The task is to find the pressure that gives MgAg (CsCl type) a Grüneisen parameter of 1.91, to within 0.01. The runs use PBEsol in VASP 6.6.1. Calculations are available only at the following settings: 0, 2.5, 5 and 10 GPa.

The search begins at 0 GPa, with a result of 2.02.

Starting at an extreme setting gave a value above the target. The remaining candidates therefore all lie on one side, and 2.5 GPa is tried next. The result is 1.91. Here the result meets the tolerance, and the search ends.